Target: a band gap of 1.312 eV, within 0.200 eV. The candidates are 16 crystals of space group C2. Their band gap is calculated one by one with PBEsol in GPAW. The table below shows the formation energy for each candidate. These values come from earlier calculations.

| candidate | formation energy (eV/atom) |
|---|---|
| AlCuBi2P2 | 0.049 |
| Ta3SiGe5 | -0.361 |
| ZrSi5Ge6 | 0.181 |
| Tl2Fe2Ni2Te3S | -0.153 |
| MgAl2Se2S2 | -1.067 |
| Zn2BeHgTe4 | -0.305 |
| Si5Ge6Pb | 0.093 |
| LaLuTa2O8 | -3.249 |
| ZrHfTeSeS2 | -0.935 |
| K6HS2Cl | -0.947 |
| HfSi2O6 | -2.908 |
| Pd7PtMo4 | -0.179 |
| InAu10Bi | -0.042 |
| CaMgZn2Sn2Se8 | -0.704 |
| Cu2NCl | 0.292 |
| ZnCdHg4Te6 | -0.177 |

Earlier results cover crystals of space group C2. In them, a smaller band gap usually accompanies a higher formation energy. That trend guides which candidate comes next.

A first calculation for HfSi2O6 gives 5.093 eV. This lies above the target. The search moves to a higher formation energy. The candidate is Ta3SiGe5 (-0.361 eV/atom), and it gives 0.000 eV. Linear estimate: the target lies at a formation energy of about -1.017 eV/atom. Among those left, MgAl2Se2S2 is closest, with -1.067 eV/atom. It gives 2.822 eV. Drawn straight through the last two results, the line meets the target near -0.689 eV/atom in formation energy. CaMgZn2Sn2Se8 comes nearest of the rest, at -0.704 eV/atom. The value is 1.304 eV. This crystal is the one sought. The search ends.